This section seeks the biaxial strain in the (0001) plane for which Al4SbAs3 (R3m) attains an in-plane stress of −3.045 GPa, allowing a deviation of 0.300 GPa. The in-plane stress is calculated with PBE+D3(BJ) using CP2K. Runs were possible at -2, -1, +1 and +2 % only, and the discussion below is confined to these settings.

A first run is made at −1 %, yielding −1.514 GPa. At −2 %, the calculation gives −3.130 GPa. This setting was selected because the preceding value was too high and because more stretching needs more tensile stress. The result agrees with the target of −3.045 GPa to within the tolerance, so no further runs are required.